# Matching a set band gap within crystals that contain sulfur

One candidate at a time, the band gap of 12 crystals that contain sulfur is calculated with G0W0@PBEsol in VASP 6.6.1 until one comes to 0.82 eV, within 0.05 eV. The crystal structures had been relaxed beforehand with PBE+D3(BJ).

The mean atomic mass of each candidate is already known and is listed below.

| candidate | mean atomic mass (u) |
|---|---|
| Mo2SeS3 (P3m1) | 61 |
| WSeS (R3m) | 98 |
| GeS2 (P4_2/nmc) | 46 |
| W2SeS3 (P3m1) | 90 |
| BiSbTe2S (R3m) | 124 |
| Mo2TeS3 (P3m1) | 69 |
| SnSeS (P-3m1) | 77 |
| GaInS2 (P-6m2) | 62 |
| MoS2 (R3m) | 53 |
| TiSO (P-4m2) | 32 |
| WTeS (R3m) | 114 |
| Au2WS4 (P-42m) | 101 |

The choice follows a trend seen in earlier results for crystals that contain sulfur: where the mean atomic mass is higher, the band gap is mostly smaller. The search starts with GaInS2, which gives 1.90 eV. The result exceeds the target. Next is a crystal with a higher mean atomic mass, BiSbTe2S (124 u), which gives 0.70 eV. A linear estimate from the last two results gives a mean atomic mass of about 118 u. The closest remaining candidate is WTeS (114 u), which yields 0.81 eV. This crystal meets the criterion, so no further candidates are checked.